In this exercise, the biaxial strain in the (001) plane is varied until the minimum direct gap of SiGeN2O (Cm) equals 4.56 eV within 0.03 eV. The values are calculated with PBEsol using Quantum ESPRESSO 7.5. The search is restricted to the settings at which runs can be performed, namely -3.6, -2.4, -1.2 and 0 %.

A first calculation at 0 % gives a value of 3.92 eV. The first run was placed at one end of the range of settings, and its result came out too low. Only settings on one side are left to try, so the search moves to -2.4 %, which gives 4.36 eV.

A linear estimate from the last two results places the target near -3.5 %. We therefore run at -3.6 %, the nearest setting available, and obtain 4.56 eV. The result therefore meets the target within the tolerance. In total, three runs were needed.